### Crystals that contain lanthanum screened for a wanted band gap

Among 12 crystals that contain lanthanum, we looked for a band gap of 3.7 eV, within 0.2 eV. The band gap was computed with PBE in Elk 10.4.9 for one candidate at a time. We took the structures from earlier relaxations with PBEsol. The table gives the mean atomic mass, known beforehand for all candidates.

<table>
<tr><th>candidate</th><th>mean atomic mass (u)</th></tr>
<tr><td>LaCuSeO (P4/nmm)</td><td>74.36</td></tr>
<tr><td>LaVO3 (cubic perovskite)</td><td>47.57</td></tr>
<tr><td>LaRh2 (cubic Laves)</td><td>114.91</td></tr>
<tr><td>LaCuTeO (P4/nmm)</td><td>86.51</td></tr>
<tr><td>LaYO3 (P3m1)</td><td>55.16</td></tr>
<tr><td>LaYMgOs (F-43m)</td><td>110.59</td></tr>
<tr><td>Ba2LaTaO6 (R-3)</td><td>69.05</td></tr>
<tr><td>La2LuYO6 (P3m1)</td><td>63.77</td></tr>
<tr><td>LaTe (rock salt)</td><td>133.25</td></tr>
<tr><td>KLaTi2O6 (P4/mmm)</td><td>36.97</td></tr>
<tr><td>La2ScAlO6 (R-3)</td><td>44.58</td></tr>
<tr><td>LaZn (CsCl type)</td><td>102.14</td></tr>
</table>

The choice of candidates followed a trend from earlier results for crystals that contain lanthanum. In these, the band gap mostly falls as the mean atomic mass rises.

We began with LaCuTeO, which gives 1.1 eV. The result falls short of the target. La2ScAlO6, with its lower mean atomic mass of 44.58 u, gives 4.4 eV. The linear estimate for the mean atomic mass is 53.47 u. Among those left, LaYO3 is closest, at 55.16 u. Its value is 4.1 eV. A straight line through the last two results puts the target at a mean atomic mass of about 69.27 u. Of the remaining candidates, Ba2LaTaO6 comes nearest (69.05 u). It gives 3.8 eV. This crystal meets the target of 3.7 eV, and the search ends.